Search for the pressure that brings the band gap of Ge2Sn2Se3S (Pm) to 0.42 eV, within 0.02 eV, using r2SCAN calculations in VASP. All crystal structures had first been relaxed with rev-vdW-DF2. Calculations are limited to the settings 0, 1, 2, 3 and 4 GPa.

Began at 0 GPa and got 0.73 eV. An end setting was used first and its value is too high. Only one side is left to search, and 1 GPa comes next, with 0.62 eV. Drawing a straight line through the last two points puts the target near 2.8 GPa. The closest setting on offer is 3 GPa. Result: 0.41 eV. Inside the tolerance, so search finished. Total: three runs.